Finding the biaxial strain in the (001) plane at which ZrO2 (P4_2/nmc) reaches a wanted band gap

This search targets a band gap of 4.980 eV (within 0.020 eV) for ZrO2 (P4_2/nmc), varying the biaxial strain in the (001) plane. All runs use r2SCAN in Quantum ESPRESSO. All structures had been relaxed with PBE before these calculations. Runs can be performed at -3.6, -2.4, -1.2 and 0 %, but not at any intermediate setting.

Starting at 0 %, we obtain 4.663 eV. Starting from an extreme setting, the first result came out too low. This leaves the settings on one side only, and the next run, with -1.2 %, yields 4.795 eV. By a linear estimate the target lies near -2.9 %. The nearest setting we can use is -2.4 %, which gives 4.891 eV. A straight line through the last two runs reaches the target at about -3.5 %. The nearest available setting, -3.6 %, gives 4.982 eV. This matches the target of 4.980 eV within the tolerance, so the search ends.